# LaScAl2O6 (Imm2): reaching a target lattice parameter b by varying the pressure

Using MACE 0.3.16 with MACE-MPA-0, we search for the pressure at which the lattice parameter b of LaScAl2O6 (Imm2) equals 7.4707 Å to within 0.0030 Å. Calculations can be run only at the settings 0, 1.5, 3 and 4.5 GPa.

A first run at 0 GPa gives a value of 7.4953 Å.

We know that pressure usually shortens the lattice parameters. With the current value too high, this points to 3 GPa as the next setting, and the run there gives 7.4510 Å.

If we draw a straight line through the last two results, it meets the target near 1.7 GPa. We therefore run at 1.5 GPa, the closest available setting, and obtain 7.4727 Å.

With this, the target of 7.4707 Å is met within the tolerance, and we stop.

All runs described above are summarised in the next table, in the order in which they were made.

| pressure (GPa) | b (Å) |
|---|---|
| 0 | 7.4953 |
| 3 | 7.4510 |
| 1.5 | 7.4727 |